For NaScMn4As4 (C2/m), the volume per atom depends on the biaxial strain in the (010) plane. The aim is to find the setting that gives 15.79 Å³ within a tolerance of 0.02 Å³, and PBEsol calculations in VASP are used for this. Calculations can be carried out at the following settings only: -1, 0, +1 and +2 %.

A starting value of 15.54 Å³ is obtained at 0 %.

The next setting is fixed by the observation that stretching a crystal usually gives it more volume. As the present value is too low, the run is made at +2 %. It gives 15.79 Å³.

The required value, 15.79 Å³, is reproduced within the tolerance, and the search is concluded.